# Determination of the biaxial strain in the (001) plane that yields a prescribed volume per atom in SnPbI2Br2 (Pm)

Calculations with rev-vdW-DF2 in CP2K are used to find the biaxial strain in the (001) plane for which SnPbI2Br2 (Pm) attains a volume per atom of 40.043 Å³, to within 0.040 Å³. The settings considered here are restricted to 0, +0.8, +1.6 and +2.4 %.

The first run, at 0 %, yields 39.321 Å³. It is known that stretching a crystal usually gives it more volume. With the current value too low, the calculation was therefore repeated at +0.8 %, which yielded 39.564 Å³.

A straight line through the last two runs reaches the target at about +2.38 %. The nearest available setting, +2.4 %, gives 40.060 Å³. This lies within the tolerance, and the search was concluded after three runs.